**Which of the crystals that contain sulfur has the wanted electronic permittivity**

The task: among 14 crystals that contain sulfur, find a crystal with an electronic permittivity of 7.32, within 0.10. The unnamed code with r2SCAN calculates one candidate after another.

Earlier calculations provide the following values of the band gap for the candidates.

| candidate | structure | band gap (eV) |
|---|---|---|
| Mg2Zn2CdS5 | Imm2 | 2.7 |
| ZnCd3Se2S2 | Cmm2 | 1.4 |
| AgCSN | R3m | 2.6 |
| GaAg2BSe2S2 | C2 | 1.7 |
| Ge3SnS8 | C2 | 2.7 |
| GeS2 | I-42d | 3.0 |
| Zn3CdSeS3 | Cm | 2.1 |
| Zn3BeS4 | P-43m | 3.4 |
| Mg3SeS2 | Cmcm | 3.7 |
| CsInS2 | I4/mcm | 2.7 |
| MgCd3Se2S2 | Cmm2 | 1.7 |
| In2TeS | Pmn2_1 | 1.5 |
| Zn2SeS | I-42d | 2.2 |
| BaSnS2 | P2_1/c | 2.0 |

Earlier results for crystals that contain sulfur show that those with a larger band gap mostly have a lower electronic permittivity, and this guides the choice of the next candidate.

Starting with AgCSN, we find an electronic permittivity of 3.36.

Too low, so we pick a crystal with a smaller band gap, namely In2TeS at 1.5 eV. It yields 9.78.

A straight line through the last two results puts the target at a band gap of about 1.9 eV. Among the crystals left, BaSnS2 comes nearest with 2.0 eV, and it gives 6.28.

Since the value is too low, we choose GaAg2BSe2S2, with a smaller band gap of 1.7 eV. The calculation gives 7.32.

That matches the target of 7.32, and the search stops after four runs.